We want a crystal among 11 crystals of space group Cm whose maximum zone-centre phonon frequency without LO shift is 564.5 cm⁻¹ to within 10.0 cm⁻¹. Each candidate is calculated separately with MACE-MPA-0 in MACE 0.3.16. The bulk modulus of every candidate is known from earlier calculations and listed below.

| candidate | bulk modulus (GPa) |
|---|---|
| TaNb3V2C3 | 240 |
| AlIn6As7 | 55 |
| CoNiSiS4 | 71 |
| YSc3In2N6 | 166 |
| MgZn2CdS4 | 61 |
| MgZrS3 | 19 |
| ZnHg3Se2S2 | 47 |
| Y3TiO6 | 127 |
| MgZn3Cd2O6 | 107 |
| Ga7InAs3P5 | 75 |
| TaNbN | 277 |

The choice follows a trend from earlier results for crystals of space group Cm: where the bulk modulus is higher, the maximum zone-centre phonon frequency without LO shift is mostly higher as well. For MgZn2CdS4, the first candidate, the calculated maximum zone-centre phonon frequency without LO shift is 328.5 cm⁻¹. The value is too low. Moving to a higher bulk modulus, we take YSc3In2N6, whose bulk modulus is 166 GPa, and obtain 571.2 cm⁻¹. This crystal is the one that was looked for, so the search ends after two runs.